Calculations with PBEsol, performed in GPAW 26.7.0, are used to determine the biaxial strain in the (0001) plane at which the band gap of AlGa2AsP2 (P3m1) equals 1.15 eV to within 0.02 eV. The geometries were taken from an earlier relaxation with PBE. Calculations are available only at the following settings: -3.6, -2.4, -1.2 and 0 %.

The first run, at 0 %, gives 1.19 eV.

The first run used the extreme setting, and the value it gave is too high. Only settings on one side of the range remain, so -1.2 % is tried next. It gives 1.15 eV.

This is within the tolerance around the target, and no further runs are needed. The search required two runs in total.